Tuning the density of Ta3Mo2C5 (Immm) by biaxial strain in the (100) plane

For Ta3Mo2C5 (Immm), the biaxial strain in the (100) plane is sought at which the density equals 12.27 g/cm³ within 0.02 g/cm³. All runs use PBE in the unnamed plane-wave code. Of all possible settings, only -1, 0, +1 and +2 % are covered by calculations.

The search begins at 0 %, with a result of 12.10 g/cm³. Given that stretching a crystal usually lowers its density, and that the present result is too low, the search continues with -1 %. The value there is 12.26 g/cm³. Here the result is close enough to 12.27 g/cm³ to fall within the tolerance, which ends the search.